At which strain along [001] under uniaxial stress does ZrTiN2 (C2/m) reach a volume per atom of 10.65 Å³, within 0.01 Å³? This is answered with PET-MAD-S 1.6 calculations in UPET 0.3.1. Only the settings -4.5, -3, -1.5 and 0 % are available for calculation.

At 0 %, the first run yields 10.88 Å³. The search has so far given a value that is too high. We used the fact that stretching a crystal usually gives it more volume to choose the next setting. That setting is -1.5 %. The result is 10.81 Å³. A linear estimate gives about -4.9 %. The nearest setting that can be used is -4.5 %. It gives 10.65 Å³. This result matches the target of 10.65 Å³ within the tolerance. The search ends here, after three runs.

The following table gives every run described above, in the order of execution.

| strain (%) | volume per atom (Å³) |
|---|---|
| 0 | 10.88 |
| -1.5 | 10.81 |
| -4.5 | 10.65 |